Using HSE06@PBE in GPAW, I searched for the pressure at which the band gap of GaAl3N4 (Pm-3m) equals 3.67 eV, within a tolerance of 0.03 eV. Before these calculations, the structures were relaxed with PBEsol. Please keep in mind that the runs are restricted to 0, 4, 8 and 16 GPa.

The starting point was 4 GPa, where the result was 3.30 eV. Since the value was too low and the direction was not yet known, I made a second run at 8 GPa, obtaining 3.43 eV. Drawing a straight line through the last two results, one arrives at about 15.4 GPa. The closest setting available is 16 GPa, and it gave 3.68 eV. With this result the target is met within the tolerance, after three runs.